Adjusting strain along [001] under uniaxial stress to reach a specified density in Zn3P2O8 (C2/c)

Target: a density of 3.579 g/cm³ (tolerance 0.004 g/cm³) for Zn3P2O8 (C2/c), to be reached by adjusting the strain along [001] under uniaxial stress. Method PBE, code VASP 6.6.1. No settings other than -2.4, -1.2, 0, +1.2 and +2.4 % can be run.

The search begins at −1.2 %, which gives 3.608 g/cm³. Stretching a crystal usually lowers its density. With the value too high, 0 % is the next setting, and it yields 3.586 g/cm³. The change was in the right direction but too small. A run further on, at +1.2 %, yields 3.565 g/cm³. The target, 3.579 g/cm³, lies between the results for 0 % and +1.2 %, which are adjacent settings. Both miss the tolerance. Closest: 0 % (3.586 g/cm³). A straight line between the two points gives about +0.4 %.